**Density of SiC (I-4m2) and the biaxial strain in the (001) plane required for a given value**

At what biaxial strain in the (001) plane does the density of SiC (I-4m2) reach 3.136 g/cm³, within 0.007 g/cm³? Calculations with Tersoff in LAMMPS are used to answer this. The settings open to calculation are restricted to -2, -1, 0, +1 and +2 %.

The search begins at 0 %, which gives 3.116 g/cm³. It is known that stretching a crystal usually lowers its density. With the current value too low, the appropriate next setting is therefore -1 %, giving 3.153 g/cm³. Between the adjacent settings -1 % and 0 % the result passes through the target of 3.136 g/cm³, but neither value is within the tolerance. The best available is -1 %, at 3.153 g/cm³. By linear interpolation the target would be reached at about -0.5 %.